### Searching films with (110) faces for a crystal with the wanted electron affinity

Among 12 films with (110) faces, I look for one with an electron affinity of 3.91 eV, within 0.10 eV, calculating one candidate at a time with PBE in GPAW. Earlier calculations give the mean nearest-neighbour distance for each candidate, listed below.

| candidate | crystal structure | film | mean nearest-neighbour distance (Å) |
|---|---|---|---|
| KI(110) | CsCl type | 6.1 Å | 3.638 |
| CuBS2(110) | I-42d | 5.3 Å | 1.962 |
| CsTlBrCl(110) | P4mm | 6.9 Å | 3.096 |
| AlAs(110) | – | 12 Å, As at the surface | 2.458 |
| HfSiTe4(110) | Cmc2_1 | 7.6 Å | 2.681 |
| ScBN2(110) | C2/m | 7.8 Å | 1.593 |
| GeSe2(110) | I-42d | 12.8 Å | 2.346 |
| Pb2SeS(110) | P4/mmm | 9.2 Å | 2.943 |
| ZnGeAs2(110) | I-42d | 4.1 Å | 2.395 |
| GePbSe2(110) | P4/mmm | 14.9 Å | 2.813 |
| GaCuSe2(110) | I-42d | 4.0 Å | 2.373 |
| RbKAu2(110) | Heusler | 5.8 Å | 3.368 |

For films with (110) faces, earlier results show the electron affinity mostly falling as the mean nearest-neighbour distance rises. I use this to pick the next candidate.

1. First comes CsTlBrCl(110). Its electron affinity is 1.60 eV.
2. Since the result lies below the target, I pick CuBS2(110), whose mean nearest-neighbour distance is smaller at 1.962 Å. It gives 4.39 eV.
3. A linear estimate places the target at a mean nearest-neighbour distance near 2.157 Å. Among the remaining crystals, GeSe2(110) with 2.346 Å is closest. It gives 4.67 eV.
4. GeSe2(110) breaks the rule of thumb and lands further from the target. The mean nearest-neighbour distance is only part of it. Since the result lies above the target, I pick GePbSe2(110), whose mean nearest-neighbour distance is larger at 2.813 Å. It gives 3.90 eV.

This meets the target 3.91 eV within the tolerance, and the search ends with this crystal.